## Searching crystals of space group I4/mmm that contain silver for a given density

This search goes through 16 crystals of space group I4/mmm that contain silver for a density of 6.95 g/cm³, within 0.20 g/cm³. PBE calculations in VASP treat one candidate at a time.

The table lists the known mean atomic mass for each candidate.

\begin{tabular}{lr}
\hline
candidate & mean atomic mass (u) \\
\hline
SrAg2Si2 & 71.91 \\
Sc2AgS4 & 46.57 \\
Ag & 107.87 \\
NiCu2Ag & 73.41 \\
CuAgSn & 96.71 \\
Ag2HgO2 & 89.67 \\
Ag4AsI & 105.55 \\
RbAgO & 69.78 \\
AgSn2 & 115.10 \\
Al2Co2Ag & 55.94 \\
ScAg2 & 86.90 \\
Ag2BC2 & 50.11 \\
Li4AgI5 & 77.01 \\
CsAgO & 85.59 \\
TaAl2Ag & 85.70 \\
Ag2PdH4 & 46.60 \\
\hline
\end{tabular}

Earlier results for crystals of space group I4/mmm that contain silver suggest that a higher mean atomic mass usually comes with a higher density. The search uses this. The search starts with NiCu2Ag, which gives 9.29 g/cm³. The last result is too high. A lower mean atomic mass points to Sc2AgS4 (46.57 u), which gives 3.53 g/cm³. The last two results, joined by a straight line, reach the target at a mean atomic mass of about 62.51 u. Of those left, Al2Co2Ag (55.94 u) is closest. It gives 6.84 g/cm³. This is the crystal that was looked for, so the search ends.